**Finding the biaxial strain in the (0001) plane that gives FeNiSi2O6 (R-3) the wanted volume per atom**

This entry searches for the biaxial strain in the (0001) plane at which the volume per atom of FeNiSi2O6 (R-3) is 10.97 Å³, allowing 0.02 Å³. MACE-MPA-0 calculations in MACE 0.3.16 supply the values. For reference, the settings that can be run are -1, 0, +1 and +2 %. Values in between cannot be computed directly.

The first run, at 0 %, gives 11.10 Å³. So far the result is too high. It is known that stretching a crystal usually gives it more volume. That points to -1 % as the next setting, and it gives 10.97 Å³. This meets the target of 10.97 Å³ within the tolerance, which ends the search.